We look for the biaxial strain in the (0001) plane at which LiI (wurtzite) has a birefringence of 0.0051, within 0.0006, and run PBEsol calculations in VASP to find it. Only -2.25, -1.5, -0.75 and 0 % are available as settings for the runs.

The first run, at 0 %, gives 0.0138. We begin at the edge of the range and get a value that is too high. This leaves one direction open, so we continue with -0.75 % and obtain 0.0083. Fitting a straight line to the last two runs puts the target near -1.19 %. We take -1.5 %, the closest setting, which yields 0.0055. With this result inside the tolerance, the search is complete.